Which of 14 crystals of space group Pmm2 has a formation energy of -1.35 eV/atom, within 0.10 eV/atom? Runs with PBEsol in VASP test one candidate at a time.

For each candidate, earlier calculations provide the mean nearest-neighbour distance. These values are listed below.

```
candidate	mean nearest-neighbour distance (Å)
TiMnZnPb	2.653
HfTiGe2O8	1.878
BaFeTeS	2.630
KScTi2O6	1.947
LaZrHf2	3.095
AlGa3SbP3	2.409
AuMo2BiO6	2.053
MnNi6Pt	2.485
AlIn3SbAs3	2.574
Ti3V2MoN6	2.064
HfAg5Sn2	2.916
ErZrHf2	3.132
Sr2ScTaO6	2.120
K2Sc2TeSO2	2.323
```

Among crystals of space group Pmm2, a larger mean nearest-neighbour distance mostly goes with a higher formation energy, according to earlier results. We use this to choose the next candidate.

The search starts with MnNi6Pt. Result: -0.05 eV/atom.

The last result is too high, so the search moves to a smaller mean nearest-neighbour distance. AuMo2BiO6 (2.053 Å) gives -1.37 eV/atom.

The result is within the tolerance. This crystal is the answer. The search took two runs.